Among 11 crystals of space group P4/mmm that contain niobium, which reaches a transverse speed of sound of 1.37 km/s to within 0.10 km/s? UPET calculations with PET-MAD-S 1.6, one candidate at a time, will tell. The candidates and their known mean atomic mass:

```
candidate  mean atomic mass (u)
NbAl6W                     54.8
HfNbCN                     74.4
HfNbC2                     73.9
TaNb2Mo3                  109.1
HfNbN2                     74.9
TaNbRu2                   119.0
TiNbAl5Cu                  42.4
TaNb                      136.9
ZrNbC2                     52.0
TiNbC2                     41.2
TaNbGe2                   104.8
```

Earlier results for crystals of space group P4/mmm that contain niobium show that those with a higher mean atomic mass mostly have a lower transverse speed of sound. This guides the choice of candidates. TaNbRu2 comes first and gives 2.00 km/s. The result is above the target. We move to a higher mean atomic mass and take TaNb (136.9 u), which gives 1.31 km/s. This crystal is the one sought, and the search ends here.